**Adjusting pressure to set the lattice parameter c of PtSiSnC (R3m)**

The question was at which pressure the lattice parameter c of PtSiSnC (R3m) reached 21.8343 Å, within 0.0200 Å. It was answered with rev-vdW-DF2 calculations in VASP. Runs were available for 0, 4, 8 and 16 GPa, and only for these.

The first run, at 0 GPa, gave 21.9590 Å. 8 GPa was run next and gave 21.7072 Å. It lay on the side indicated by physics, since pressure usually shortens the lattice parameters and the value so far had been too high. Taking a straight line through the previous two runs, the target lay at about 4.0 GPa. 4 GPa was the nearest setting available and gave 21.8251 Å. This lay close enough to 21.8343 Å, and the search was ended after three runs.

Every run mentioned above appears in the table that follows, ordered as it was carried out.

```json
[
  {"pressure (GPa)": 0, "c (Å)": 21.9590},
  {"pressure (GPa)": 8, "c (Å)": 21.7072},
  {"pressure (GPa)": 4, "c (Å)": 21.8251}
]
```